We search 9 crystals of space group I-42d for a volume per atom of 22.1 Å³, within 0.4 Å³. Each candidate is calculated in turn with PW91 in VASP. For each candidate, the mean atomic mass is known in advance. The values are:

```
candidate,mean atomic mass (u)
LiBO2,12
SiTe2,94
AgGaS2,60
NaGaS2,39
GaAgSe2,84
SiS2,31
LiGaS2,35
InAgSe2,95
GaAgTe2,108
```

Earlier results for crystals of space group I-42d show that those with a higher mean atomic mass mostly have a larger volume per atom. This guides the choice.

The first candidate is GaAgTe2. Its volume per atom comes out at 31.6 Å³. The result exceeds the target. We move to AgGaS2, with a lower mean atomic mass of 60 u, and get 22.1 Å³. That is within the tolerance, so this crystal is the one sought. The search took two runs.